This search finds the pressure that brings the mean nearest-neighbour distance of Cr (bcc) to 2.434 Å, with a tolerance of 0.001 Å. All runs were done with PBEsol in VASP. Only the settings 0, 3, 6 and 9 GPa can be used here, so any value in between has to be judged from these runs.

The first run, at 6 GPa, gives 2.418 Å. The current value is too low, and pressure usually brings the atoms closer together. This points to 0 GPa as the next setting. The run gives 2.435 Å. This falls inside the tolerance, so no further runs are needed. In total the search took two runs. For reference, interpolating between the runs puts exactly 2.434 Å at about 0.35 GPa.